For YSb (rock salt), the share of Y replaced by Sc is sought at which a lattice parameter a of 4.380 Å is obtained, with a tolerance of 0.010 Å. All runs were carried out with PBE in GPAW 26.7.0. Only the settings 0, 33.3, 66.7 and 100 % could be sampled in the runs.

A first run at 33.3 % gives 4.300 Å. This value is too low. Since a single run does not show in which direction the setting must be changed, a second calculation is performed at 66.7 %, which gives 4.226 Å. As the previous change increased the deviation from the target, the next run is carried out at 0 % on the opposite side and gives 4.380 Å. This result meets the target within the tolerance. The search was accordingly concluded, three runs having been made in all.